The task is to find the biaxial strain in the (100) plane that brings the volume per atom of LaAgSb2 (P4/nmm) to 24.78 Å³, within 0.07 Å³, with PBEsol calculations in VASP. Runs could be performed at -2.4, -1.2, 0, +1.2 and +2.4 % and at no other settings.

A first calculation at 0 % gives 25.50 Å³. It is known that stretching a crystal usually gives it more volume. As the current value is too high, the next run uses -1.2 % and gives 25.14 Å³. Drawn through the last two runs, a straight line meets the target at about -2.4 %. The next run is at -2.4 %, the nearest setting, and gives 24.79 Å³. This falls within the tolerance, which concludes the search.